**Cd4Te2SeS (Amm2): choice of share of Cd replaced by Zn for a target Young's modulus**

SevenNet-l3i5 calculations in SevenNet 0.13.0 are used to find the share of Cd replaced by Zn that gives Cd4Te2SeS (Amm2) a Young's modulus of 45.29 GPa. A result within 1.00 GPa counts as a match. Runs are available only at 0, 25, 50, 75 and 100 %.

At 0 %, the first result is 34.61 GPa.

The search began at the end of the range. That first value was too low. So the remaining settings all lie on one side. Next comes 25 %, which gives 39.43 GPa.

A straight line through the last two runs reaches the target at about 55 %. The nearest available setting is 50 %. It gives 44.75 GPa.

The result of 44.75 GPa at 50 % meets the target of 45.29 GPa. In total the search needed three runs.

The following table collects the runs discussed above, from first to last.

```
share replaced (%)  Young's modulus (GPa)
0                                   34.61
25                                  39.43
50                                  44.75
```